Using the pressure to bring the Fermi velocity of HfNbNi2 (P4/mmm) to a wanted value

Suppose we need HfNbNi2 (P4/mmm) with a Fermi velocity of 3.56 ×10⁵ m/s, within 0.01 ×10⁵ m/s. Which pressure achieves this? Calculations with PBEsol in Quantum ESPRESSO will tell. Calculations are available only at the following settings: 0, 3, 6 and 9 GPa.

At 0 GPa, the first result is 3.46 ×10⁵ m/s. Our first choice was an extreme setting, and it produced a value that is too low. Only one side of the range is left to search. Running 3 GPa gives 3.50 ×10⁵ m/s. Moving further in the same direction, to 6 GPa, we obtain 3.53 ×10⁵ m/s. A straight line through the last two runs reaches the target at about 9.0 GPa. The nearest available setting is 9 GPa, which gives 3.56 ×10⁵ m/s. We have reached the target of 3.56 ×10⁵ m/s within the tolerance, so we stop.